This search looks for a crystal with a volume per atom of 8.97 Å³, within 0.40 Å³, among 14 crystals that contain silicon. Each candidate in turn gets a PBE calculation in SIESTA.

The mean atomic mass of each candidate is already known and appears in the table below.

```
candidate       structure  mean atomic mass (u)
Pd4Si3Ge               Pm                  72.8
Ta3NiSi4               Pm                  89.2
CuAuSi4Sn4             C2                  84.8
Si3Ge4Sn2C            R3m                  62.4
Si4GeSn2C              Pm                  54.3
Co2Ni2SiGe3            Pm                  60.2
ZnSiO3                R3c                  28.3
FeSiAs       half-Heusler                  53.0
CoNi2PtSi4             Pm                  60.5
TaNbSi2Ge2             Cm                  79.2
SiGe5Sn2             P3m1                  78.6
FeRuSi4              R-3m                  44.9
PdIrSi2            Pmn2_1                  88.7
Si2GeSn3N8             Pm                  42.6
```

Among crystals that contain silicon, a higher mean atomic mass mostly goes with a larger volume per atom, according to earlier results. The search uses this to choose among the candidates.

First, we calculate Co2Ni2SiGe3 and obtain 13.23 Å³. This is too high, so the next candidate has a lower mean atomic mass: FeRuSi4, at 44.9 u. It gives 14.20 Å³. The result for FeRuSi4 increases the distance to the target, against expectation from its mean atomic mass. The search proceeds with other candidates. To bring the result down toward the target, we choose a lower mean atomic mass: ZnSiO3 with 28.3 u, giving 8.69 Å³. This crystal is the one the search looks for, so the search ends here.